Finding the pressure that gives IrO2 (rutile) a target mean nearest-neighbour distance

Target: a mean nearest-neighbour distance of 1.946 Å for IrO2 (rutile), within 0.001 Å. Setting varied: pressure. Each run is calculated with PBEsol in the unnamed code. The set of permitted settings is limited to 0, 1.5, 3 and 6 GPa.

The search starts at 0 GPa, where the result is 1.953 Å. The result is too high, and because pressure usually brings the atoms closer together, the search moves to 3 GPa. This run gives 1.946 Å. This value is close enough to the target, and the search stops here.